The task is to find the share of Zn replaced by Mg that gives ZnO (wurtzite) a maximum gap near the Fermi level of 0.7 eV, to within 0.1 eV. The maximum gap near the Fermi level is calculated with PBE in the unnamed code. Only the settings 0, 5.56, 12.5 and 25 % can be computed.

At 25 %, the calculation yields 1.2 eV. With the first run at the edge of the range and its value too high, one side of the range is closed. The next run is at 12.5 %. Its value is 1.0 eV.

The target is still ahead. The next setting, 0 %, gives 0.7 eV. This meets the target of 0.7 eV within the tolerance. The search stops after three runs.